Target: an effective hole mass of 2.01 mₑ for TiWO5 (Pm), within 0.01 mₑ. Variable: biaxial strain in the (001) plane. Method: r2SCAN in VASP 6.6.1. Only the following settings are available: -2, -1, 0, +1 and +2 %.

Start at 0 %. Result: 1.95 mₑ. The result is below the target. To find the direction, a second run is made at +1 %. Result: 2.01 mₑ. That meets the tolerance, and the search stops after two runs.